Our goal was a product of resistivity and mean free path of 18.8 ×10⁻¹⁶ Ω m², within 0.1 ×10⁻¹⁶ Ω m², for Y2C (R-3m). The question was which biaxial strain in the (0001) plane gave this, and we found out by calculation with PBEsol in VASP 6.6.1. We could only run calculations at 0, +1.5, +3 and +4.5 %, so we limited the search to these settings.

At 0 %, the first calculation gave 18.0 ×10⁻¹⁶ Ω m². We had started at one end of the range, and the result there was already too low. Because no setting lay further out on that side, the search could only continue in the other direction. The next run used +3 % and returned 18.8 ×10⁻¹⁶ Ω m². This was within the tolerance, so the search stopped here.